**Search for a target mean nearest-neighbour distance among crystals that contain nickel**

Among 13 crystals that contain nickel, a crystal with a mean nearest-neighbour distance within 0.0200 Å of 2.8751 Å is sought. Each candidate is calculated in turn with MACE-MPA-0, using MACE. For all candidates, the mean atomic mass is known in advance:

```
candidate              mean atomic mass (u)
Zr2Ni (I4/mcm)                        80.38
TaVNi6 (Pmm2)                         73.01
NiSiAs (half-Heusler)                 53.90
Fe2CoNi (I4/mmm)                      57.33
TiNi2O4 (spinel)                      32.75
Ni6WMo (P-6m2)                        78.99
La7Ni3 (P6_3mc)                      114.84
FeNi (P4/nmm)                         57.27
BeNi (CsCl type)                      33.85
Ni2PtSi6 (I4/mmm)                     53.44
Ti2CoNiSi2 (Amm2)                     44.92
HfGaNi (P-62m)                       102.30
MnNi6Pt (Pmm2)                        75.27
```

Among crystals that contain nickel, a higher mean atomic mass has mostly gone with a larger mean nearest-neighbour distance in earlier results, and the search uses this as a guide.

1. The search begins with TiNi2O4. Its mean nearest-neighbour distance is 1.9242 Å.
2. The result falls short of the target. The next candidate therefore has a higher mean atomic mass: La7Ni3 (114.84 u), which gives 2.8868 Å.

With a result inside the tolerance, this is the crystal sought, found after two runs.